## Finding the right pressure for a chosen density in LaTaP2Cl2 (R-3m)

The goal is a density of 5.39 g/cm³ for LaTaP2Cl2 (R-3m), give or take 0.02 g/cm³. The question is what pressure gets there. We use r2SCAN calculations in the unnamed code to find out. Runs were possible at a fixed set of settings only. These were 0, 2, 4 and 6 GPa.

The search begins at 6 GPa, with a result of 5.85 g/cm³. The search tries 2 GPa next and gets 5.55 g/cm³. The reason for this choice is simple. The value was too high, and pressure raises the density.

A straight line through the last two runs hits the target at about −0.1 GPa. The nearest available setting is 0 GPa. It gives 5.39 g/cm³. This is close enough to the target of 5.39 g/cm³. The search stops after three runs.